## Search among crystals that contain lithium for a given formation energy

This section searches 11 crystals that contain lithium for one with a formation energy of -0.635 eV/atom to within 0.100 eV/atom, calculating the formation energy of each candidate in turn with rev-vdW-DF2 in VASP. The candidates and their volume per atom, taken from earlier calculations:

| candidate | structure | volume per atom (Å³) |
|---|---|---|
| LiInO2 | P4/mmm | 10.4 |
| LiIn2Sn | Heusler | 25.1 |
| Li2SnPbS5 | P3m1 | 20.6 |
| LiTaAuBr6 | R3 | 27.0 |
| LiCd2P2 | I4/mmm | 21.0 |
| LiSbO2 | P4mm | 14.6 |
| Li2MgCuF6 | P4/mmm | 12.0 |
| Li2Mg3F8 | R-3m | 11.4 |
| LiBiNF | P3m1 | 16.4 |
| LiAlO2 | P4mm | 12.9 |
| Li2MgHgF6 | P4/mmm | 15.7 |

Earlier results for crystals that contain lithium show that those with a larger volume per atom mostly have a higher formation energy. This guides the choice of candidates.

Run 1: Li2MgCuF6, formation energy -2.593 eV/atom. Too low. Moving to a larger volume per atom, LiCd2P2 (21.0 Å³) is calculated next and gives 0.000 eV/atom. A straight line through the last two results puts the target at a volume per atom of about 18.8 Å³. Of the remaining candidates, Li2SnPbS5 comes nearest (20.6 Å³). It gives -0.648 eV/atom. This meets the target within the tolerance, and the search among the crystals ends here.